# Finding the biaxial strain in the (001) plane that gives CsSb2Se4 (P-1) the wanted volume per atom

We're searching for the biaxial strain in the (001) plane that gives CsSb2Se4 (P-1) a volume per atom of 30.5 Å³, plus or minus 0.1 Å³, by running PBE+D3(BJ) in SIESTA 5.4.2 at several settings. The set of possible runs is limited to 0, +1, +2 and +3 %.

So first we try +2 %. That gives 31.1 Å³.

The current value is too high. It is known that stretching a crystal usually gives it more volume. Following that, the next setting is 0 %, with a result of 30.5 Å³.

This is close enough to the target of 30.5 Å³, and we can stop.